# Finding the biaxial strain in the (100) plane that gives Sr3SiO (Imma) a chosen mean nearest-neighbour distance

We seek the biaxial strain in the (100) plane at which Sr3SiO (Imma) has a mean nearest-neighbour distance of 2.642 Å, to within 0.001 Å. The answer comes from PET-OMat-S+D3(BJ) calculations run in UPET. Runs can be carried out at -0.5, 0, +0.5 and +1 %, and at no other setting.

The search begins at 0 %, which yields 2.649 Å. So far the value is too high. The relevant fact is that stretching a crystal usually moves its atoms apart. Accordingly, −0.5 % is tried next. Its result is 2.643 Å. This meets the target of 2.642 Å within the tolerance. Two runs were needed in total.